At which pressure does the minimum direct gap of ZnCdTe2 (P-4m2) reach 1.67 eV, within 0.02 eV? We answer this with r2SCAN calculations in VASP 6.6.1. We pick the answer from 0, 1.5, 3 and 4.5 GPa, because those are the only settings we can run.

At 0 GPa, the first calculation yields 1.34 eV. We begin at the edge of the range and get a value that is too low. This leaves one direction open, so we continue with 1.5 GPa and obtain 1.46 eV.

The linear estimate from the last two runs points to about 4.1 GPa, so we run the nearest setting, 4.5 GPa, and get 1.67 eV. That is within the tolerance, so no further runs are needed.